## Search for a given Debye temperature among crystals of space group R3c

To find which of 12 crystals of space group R3c came to a Debye temperature of 208 K, within 20 K, candidates were calculated singly in UPET with PET-OMAD-S. Earlier calculations had given the mean nearest-neighbour distance for each candidate, listed in the table below.

```
candidate,mean nearest-neighbour distance (Å)
LiOsO3,1.9292
ScAlO3,1.9130
GaInS3,2.4146
InBiS3,2.6022
Na3SbS3,2.6204
AlGaS3,2.3750
K3SbS3,2.7288
AlInO3,1.9337
AlBiO3,1.9728
LiSbS3,2.4885
LiNbO3,1.9162
NaNbO3,1.9978
```

In earlier results for crystals of space group R3c, those with a larger mean nearest-neighbour distance tended to have a lower Debye temperature. Candidates were chosen with this in mind.

The search began with AlBiO3, which gave 440 K.

Too high. The search moved to a larger mean nearest-neighbour distance and chose GaInS3, at 2.4146 Å, which gave 290 K.

From the last two results, a straight line gave a mean nearest-neighbour distance of about 2.6561 Å for the target. Na3SbS3, at 2.6204 Å, was the nearest remaining crystal and gave 269 K.

The result was too high, so a crystal with a larger mean nearest-neighbour distance was taken next: K3SbS3, whose mean nearest-neighbour distance is 2.7288 Å. It gave 209 K.

This crystal matched the target of 208 K, and the search was ended after four runs.